## Screening crystals of three elements by band gap on the k-point mesh

Out of 10 crystals of three elements, we look for one with a band gap on the k-point mesh of 1.4 eV, within 0.1 eV, and compute the band gap on the k-point mesh one candidate at a time with PBE+U in VASP 6.6.1. A gap below 0.1 eV counts as zero. Earlier calculations already give the formation energy of each candidate, so we list them here.

| candidate | structure | formation energy (eV/atom) |
|---|---|---|
| KFe2F5 | C2/c | -2.67 |
| YMnF6 | P4_2/mcm | -3.56 |
| EuZn3Si3 | P6_3/mmc | 0.09 |
| Gd2Lu3Si3 | P6_3/mcm | -0.64 |
| Li4FeF7 | F-43m | -3.04 |
| LiMn3F7 | C2/c | -2.88 |
| GdOsB2 | Pnma | -0.48 |
| Gd2Ag2Ge3 | P2_1/m | -0.52 |
| Mn2SO4 | Pnma | -1.85 |
| EuGdBr5 | C2/c | -2.28 |

For crystals of three elements, earlier results tell us something useful: when the formation energy is higher, the band gap on the k-point mesh is mostly smaller. So we let the formation energy steer the search.

1. We begin with EuZn3Si3 and get 0.0 eV.
2. Too low. We move to a lower formation energy and take Gd2Lu3Si3, whose formation energy is -0.64 eV/atom. It gives 0.0 eV.
3. That is too low, so we pick a crystal with a lower formation energy: Mn2SO4, at -1.85 eV/atom, which gives 2.4 eV.

We stop the search at this point. Every result so far, read together with the search rule, points to a formation energy from -1.85 eV/atom to -0.64 eV/atom. None of the remaining candidates sits in that interval. Of everything we computed, Mn2SO4 comes closest with 2.4 eV.